# Share of Sn replaced by Pb as a means of setting the volume per atom of LaSnO (P4/nmm)

The question taken up next concerns LaSnO (P4/nmm): which share of Sn replaced by Pb gives it a volume per atom of 22.90 Å³, to within 0.04 Å³? It is settled by calculations with PBEsol in the unnamed plane-wave code. Calculations are available at 0, 25, 50, 75 and 100 % and at no other settings.

Starting at 75 % gives a value of 23.30 Å³.

With only one value, and that one above the target, the direction of the next step is not yet known. A run at 100 % is therefore added, giving 23.50 Å³.

The linear estimate from the last two runs is about 25 %, and the nearest available setting, 25 %, yields 22.88 Å³.

That is close enough to the target of 22.90 Å³, so no further run is needed.